**Identification of a crystal with a specified density among crystals that contain carbon**

This record covers a search among 11 crystals that contain carbon for a density of 9.318 g/cm³ within 0.200 g/cm³. The density of each candidate was calculated individually, using PBEsol in VASP 6.6.1.

The mean atomic mass of each candidate was already known and is listed below.

```json
[
  {"candidate": "TiNb4C2N3 (R3m)", "mean atomic mass (u)": 49},
  {"candidate": "Nb4AlC3 (P6_3/mmc)", "mean atomic mass (u)": 54},
  {"candidate": "ZrTi3C4 (Pm-3m)", "mean atomic mass (u)": 35},
  {"candidate": "Ga2InHg3C3 (P-62m)", "mean atomic mass (u)": 99},
  {"candidate": "ZrHf2C3 (P2_1/m)", "mean atomic mass (u)": 81},
  {"candidate": "Ta2Nb3V2C7 (R3m)", "mean atomic mass (u)": 59},
  {"candidate": "ZrNb3C4 (Pmmm)", "mean atomic mass (u)": 52},
  {"candidate": "ZrCrSiC (R3m)", "mean atomic mass (u)": 46},
  {"candidate": "Zr4CN (Cmmm)", "mean atomic mass (u)": 65},
  {"candidate": "Nb2WCN2 (P-6m2)", "mean atomic mass (u)": 68},
  {"candidate": "Ge5Pb2C (P3m1)", "mean atomic mass (u)": 99}
]
```

Previous results for crystals that contain carbon had shown that a higher mean atomic mass was mostly accompanied by a higher density, and the next pick was based on this.

ZrTi3C4 was calculated first. Its density came out at 5.491 g/cm³. Too low. The next candidate, ZrHf2C3, had a higher mean atomic mass (81 u) and gave 10.821 g/cm³. The last two results, joined by a straight line, indicated a mean atomic mass of roughly 68 u. The next candidate was Nb2WCN2 (68 u), giving 10.672 g/cm³. Since the value exceeded the target, ZrNb3C4 was chosen for its lower mean atomic mass of 52 u. The result was 7.619 g/cm³. Drawing a straight line through the last two points gave a mean atomic mass of about 61 u. Ta2Nb3V2C7, with 59 u, was nearest among those left and yielded 9.448 g/cm³. The result met the target of 9.318 g/cm³ within the tolerance, so this was the crystal being sought.